The question is which of 9 crystals that contain strontium has a maximum atomic spin moment of 1.40 μB, within 0.07 μB. The maximum atomic spin moment is calculated for one candidate at a time, with PBE in Quantum ESPRESSO 7.5. The geometries come from an earlier relaxation with PBEsol, a separate method.

We already have the density of states near the Fermi level of each candidate from earlier calculations. The values are as follows.

| candidate | structure | DOS within 0.2 eV of the Fermi level (states/eV per atom) |
|---|---|---|
| SrFePbBi | I4/mmm | 1.059 |
| Sr2RuBiO6 | P4/mmm | 0.324 |
| SrRu2PbO6 | Imm2 | 0.415 |
| Sr2VO4 | I4/mmm | 0.318 |
| SrFeSnBi | I4/mmm | 1.052 |
| Sr2NbRuO6 | P4/mmm | 0.243 |
| Sr2RuSnO6 | I4/m | 0.491 |
| BaSrCr2O6 | Fm-3m | 0.735 |
| SrRuO3 | cubic perovskite | 0.497 |

Earlier results for crystals that contain strontium help here. In them, density of states near the Fermi level and maximum atomic spin moment mostly increase together. The choice of candidate follows from this.

1. SrFePbBi is the first candidate. It gives a maximum atomic spin moment of 2.34 μB.
2. The value is too high. We therefore choose a crystal with a lower density of states near the Fermi level. That crystal is BaSrCr2O6, with 0.735 states/eV per atom. It gives 1.41 μB.

The result lies within the tolerance. So this is the crystal sought.